Sought is the crystal among 13 crystals of space group P-6m2 with a volume per atom of 9.527 Å³, within 0.200 Å³. The volume per atom is calculated one candidate at a time with HSE06 in the unnamed code.

The candidates are listed with their known mean atomic mass.

```
candidate	mean atomic mass (u)
TaNb7N8	59.0
TaNb4C2N3	61.9
InNi6Sn	73.2
ScInN2	46.9
In7Ag	114.0
Ta3WN4	97.8
WMo3N4	66.0
VRuGe	74.9
Ti3MoN4	36.9
TaRuGe	118.2
Cr6GeSn	62.9
RuMoGe	89.9
NbRuGe	88.9
```

In choosing among the candidates, use is made of the observation that, for crystals of space group P-6m2, a higher mean atomic mass mostly goes with a larger volume per atom. A volume per atom of 13.724 Å³ is obtained for VRuGe, the first candidate. The result is too high. ScInN2, whose mean atomic mass is lower at 46.9 u, follows and gives 13.965 Å³. The value for ScInN2 departs from the target despite the rule of thumb, indicating that the mean atomic mass is not decisive by itself. The search proceeds. Since the value is too high, Ti3MoN4 is calculated next for its lower mean atomic mass of 36.9 u. The result is 9.580 Å³. This matches 9.527 Å³ within the tolerance, so the search is concluded with this crystal.